Using PBE in VASP, runs at several settings of pressure are made until the band gap of AlGaIn2O6 (P-6m2) lies within 0.02 eV of 1.66 eV. Results can be obtained for 0, 3, 6 and 9 GPa, and for no other settings.

Starting at 0 GPa, the result is 1.61 eV.

Result of the first run: too low, at an extreme setting. That leaves the settings on one side only. Next: 3 GPa, which gives 1.73 eV. As the target of 1.66 eV sits between the results of the neighbouring settings 0 GPa and 3 GPa and neither is within the tolerance, no setting fits. 0 GPa is the closer of the two, at 1.61 eV. Drawing a straight line between the two results, the target would be met at about 1.2 GPa.